**The mean nearest-neighbour distance of Fe2CoNi (I-4m2) as the strain along [110] under uniaxial stress is varied**

We want to know the strain along [110] under uniaxial stress for which the mean nearest-neighbour distance of Fe2CoNi (I-4m2) comes to 2.4535 Å within 0.0010 Å. Calculations with PBEsol, carried out in VASP, will tell us. Keep in mind that runs are available only at -2.4, -1.2, 0, +1.2 and +2.4 %, so the answer has to be one of these values.

A first run at 0 % gives a value of 2.4512 Å.

Our current result is too low, and we know that stretching a crystal usually moves its atoms apart. This tells us which side of the range to search, and the next run, with +1.2 %, gives 2.4536 Å. Since the value now falls within the tolerance, no further runs are needed, and the search finishes after two runs.